# Crystals of two elements with a target density: a computational search

The aim is to find, among 11 crystals of two elements, a crystal whose density equals 5.02 g/cm³ to within 0.50 g/cm³. Candidates are evaluated successively by PBEsol calculations with VASP. The candidates and their known mean atomic mass are listed as follows.

```
candidate         mean atomic mass (u)
CdP2 (I4_122)                     58.1
HgPt (P4/mmm)                    197.8
CuAg (C2/m)                       85.7
LiMg (R-3m)                       15.6
Fe3Ni2 (R-3m)                     57.0
MgAg6 (I4/mmm)                    95.9
MnAu4 (I4/m)                     168.6
PbCl2 (Pnma)                      92.7
Ag3Pd (I4/mmm)                   107.5
LaAs (NiAs type)                 106.9
SnF2 (fluorite)                   52.2
```

For crystals of two elements, prior data suggest that the mean atomic mass and the density rise together: a higher mean atomic mass mostly coincides with a higher density. This relation is used to guide the search. The initial candidate, LaAs, returns a density of 6.02 g/cm³. This result is too high, so a crystal with a lower mean atomic mass is chosen next: MgAg6, with a mean atomic mass of 95.9 u. It gives 9.43 g/cm³. The result for MgAg6 moved away from the target, contrary to the rule of thumb, indicating that the mean atomic mass is not the only factor. The search continues. With the result too high, SnF2 is selected for its lower mean atomic mass (52.2 u). Its calculated value is 5.35 g/cm³. This identifies the crystal sought, and no further candidates need to be examined.